Using SIESTA with revPBE, we go through 9 crystals that contain indium, one at a time, to find a formation energy of -0.4325 eV/atom within 0.0900 eV/atom. From earlier calculations we already know the mean nearest-neighbour distance of each candidate:

| candidate | structure | mean nearest-neighbour distance (Å) |
|---|---|---|
| GaInS3 | R3c | 2.4702 |
| AlIn4As2N3 | R3m | 2.2671 |
| LaInBi | I4_1md | 3.1850 |
| TaVIn2O8 | Amm2 | 1.8528 |
| InSn3 | I4/mmm | 3.4029 |
| TaInO4 | Cmcm | 1.9112 |
| GaInO3 | R32 | 2.0804 |
| BaIn4Si3 | P4/mmm | 2.9013 |
| AlIn4P2N3 | R3m | 2.2361 |

Earlier results for crystals that contain indium show that those with a larger mean nearest-neighbour distance mostly have a higher formation energy. We use this to guide the choice.

The first candidate is InSn3, with a formation energy of 0.0672 eV/atom.

With the result above the target, the next choice is LaInBi, which has a smaller mean nearest-neighbour distance of 3.1850 Å. Its result is -0.4602 eV/atom.

This crystal is the one we were looking for, and the search stops here.